# Finding the biaxial strain in the (001) plane that gives ZrHf3N4 (Cmmm) its target volume per atom

This memo tracks a search: for ZrHf3N4 (Cmmm), what biaxial strain in the (001) plane brings the volume per atom to 11.292 Å³ within 0.020 Å³? Each run uses PBEsol in VASP 6.6.1. For this study, runs are limited to -1.5, -0.75, 0, +0.75 and +1.5 %, with nothing in between.

We start at 0 % and get 11.444 Å³. So far the result is too high. We know that stretching a crystal usually gives it more volume, so that points to -0.75 % as the next setting. It gives 11.335 Å³. We are heading the right way, just not far enough yet. At -1.5 % the result is 11.224 Å³. Bottom line: no available setting meets the tolerance. The results for neighbours -1.5 % and -0.75 % sit on either side of 11.292 Å³. The nearer one is -0.75 %, at 11.335 Å³, and a straight-line fit between the two reaches the target at about -1.04 %.